## Matching a required substitution energy within copper-doped crystals

Which of 10 copper-doped crystals has a substitution energy of 0.97 eV, within 0.09 eV? The substitution energy is calculated with PBEsol in the unnamed code for one candidate at a time.

Earlier calculations provide the distance to the site's neighbours for all candidates. These values are collected below.

| candidate | crystal structure | defect | mean distance to neighbours (Å) |
|---|---|---|---|
| Mg3Zn2CdO6 | P31m | Cu-doped, cell of 36 atoms | 1.9687 |
| Pt5Rh | P4/mmm | Cu-doped, cell of 54 atoms | 2.7088 |
| Co2NiIrSi4 | Pm | Cu-doped, cell of 32 atoms | 2.4065 |
| SrTiO3 | I4/mcm | Cu-doped, cell of 40 atoms | 1.9432 |
| ZnAg2SiS4 | Pc | Cu-doped, cell of 32 atoms | 2.2648 |
| Al2Ni3 | P4/mmm | Cu-doped, cell of 40 atoms | 2.6083 |
| ThAl2Au2 | P4/nmm | Cu-doped, cell of 30 atoms | 2.4438 |
| ZrNi2Si2 | I4/mmm | Cu-doped, cell of 25 atoms | 2.2946 |
| HfCoNiSi2 | I-4m2 | Cu-doped, cell of 25 atoms | 2.3149 |
| NiPdSiGe | P2_1 | Cu-doped, cell of 32 atoms | 2.5743 |

For copper-doped crystals, earlier results indicate that the distance to the site's neighbours and the substitution energy mostly move in opposite directions: a larger distance to the site's neighbours tends to accompany a smaller value of substitution energy. The choice of candidates follows this.

For Cu-doped HfCoNiSi2, the first candidate, the calculation gives 1.87 eV. Too high a value calls for a larger distance to the site's neighbours, so Cu-doped ThAl2Au2 (2.4438 Å) follows. It gives 0.93 eV. This crystal matches the target 0.97 eV, so the search stops here after two runs.